Calculations with PBEsol in Quantum ESPRESSO 7.5 were used to determine the pressure at which Co2NiIr (P4/mmm) attains a maximum atomic spin moment of 1.63 μB, within 0.01 μB. Each structure had been relaxed with PBE before the present calculations. Within this study, runs can be made at 0, 4, 8, 12 and 16 GPa and at no other setting.

A first calculation at 0 GPa results in 1.67 μB. 4 GPa was tried next, because the first run, made at the end of the range of settings, gave a value that was too high and left candidates on one side only. It gave 1.63 μB. This lies within the tolerance, and the search for 1.63 μB ended after two runs.